### A target Debye temperature among crystals with the cubic Laves structure

A Debye temperature of 306.85 K, to within 20.00 K, is wanted from among 8 crystals with the cubic Laves structure. The Debye temperature is worked out in MACE 0.3.16 with MACE-MPA-0, one crystal at a time. The candidates, with their known mean atomic mass:

```
candidate  mean atomic mass (u)
YAl2                      47.62
ZrCr2                     65.07
ScAl2                     32.97
BaAl2                     63.76
SrAl2                     47.19
KBi2                     152.35
NaBi2                    146.98
CaAl2                     31.35
```

Earlier results for crystals with the cubic Laves structure show that those with a higher mean atomic mass mostly have a lower Debye temperature. This guides the choice here, though the rule is drawn from crystals with the cubic Laves structure only. First candidate: SrAl2. It gives 372.19 K. Too high. The next candidate should have a higher mean atomic mass, so ZrCr2 (65.07 u) is tried. It gives 316.25 K. This is the crystal that was looked for, so the search ends here.